Selecting from crystals of space group P3m1 by density of states near the Fermi level

Using LDA in GPAW, we calculate the density of states near the Fermi level of 13 crystals of space group P3m1 one at a time until one reaches 0.255 states/eV per atom, within 0.020 states/eV per atom. The geometries were taken from an earlier relaxation with r2SCAN+D3(BJ), a method different from the one used here. For each candidate, the mean atomic mass is known in advance, as the following table shows.

```
candidate    mean atomic mass (u)
TaPt2Te3Se3                132.31
GaB2PN2                     25.06
Hg2GeSnO5                   74.72
Ta2WSe4S2                  102.86
InB2SbN2                    47.70
Pt3TeSe5                   123.08
NbMoTeSe3                   92.23
PtSnSe3S                    97.13
Hf2SnTeS5                   84.84
ZrHfTeSe3                  105.70
TiSn2Se3S3                  68.71
ReWTe2Se2                  130.53
ZrTiSeS3                    52.37
```

Earlier results for crystals of space group P3m1 show that those with a higher mean atomic mass mostly have a higher density of states near the Fermi level, and we use this to guide the choice of the next candidate.

We start with TaPt2Te3Se3 and obtain a density of states near the Fermi level of 0.468 states/eV per atom. That is too high, so the next candidate should have a lower mean atomic mass: PtSnSe3S, with 97.13 u, which gives 0.098 states/eV per atom. On a straight line through the last two points, the target corresponds to a mean atomic mass of about 112.06 u. We therefore take ZrHfTeSe3, whose mean atomic mass of 105.70 u is the closest left, and obtain 0.198 states/eV per atom. The result is too low, so we pick Pt3TeSe5, which has a higher mean atomic mass of 123.08 u. Its calculation gives 0.337 states/eV per atom. After four runs, the search stops without finding the crystal it was meant to find. The rule behind the search and the values obtained so far place the wanted mean atomic mass between 105.70 u and 123.08 u, but no remaining candidate has a mean atomic mass in that range. Of the crystals computed, ZrHfTeSe3 came closest, with 0.198 states/eV per atom.